At which biaxial strain in the plane normal to [001] does the volume per atom of HfO2 (fluorite) reach 10.93 Å³, within 0.04 Å³? Calculations with PBE in the unnamed code are used to answer this question. Within this study, a crystal can be computed at -4.67, -0.55, 0 and +1.57 % only.

An initial run is made at 0 %, and it gives 11.04 Å³. It is well established that stretching a crystal usually gives it more volume. As the current result was too high, the setting -4.67 % was the sensible next choice, and it returned 10.23 Å³. On a linear estimate from the last two runs, the target lies near -0.63 %. The nearest setting on offer is -0.55 %, with a result of 10.94 Å³. The value is acceptably close to 10.93 Å³, and no further runs are required.